The task: find the biaxial strain in the (001) plane at which MnCoNiPd (Pmm2) has a density of 9.33 g/cm³, within 0.03 g/cm³. We use PBEsol in VASP 6.6.1 for each run. Pick from 0, +1.5, +3 and +4.5 %. Those are the only settings we can run.

We start at 0 %. The result is 9.51 g/cm³.

The last value was too high. Since stretching a crystal usually lowers its density, the right move is toward +1.5 %. The result there is 9.32 g/cm³.

The run at +1.5 % gives 9.32 g/cm³, which meets the target. The search took two runs.

An interpolation between the runs puts exactly 9.33 g/cm³ at roughly +1.42 %.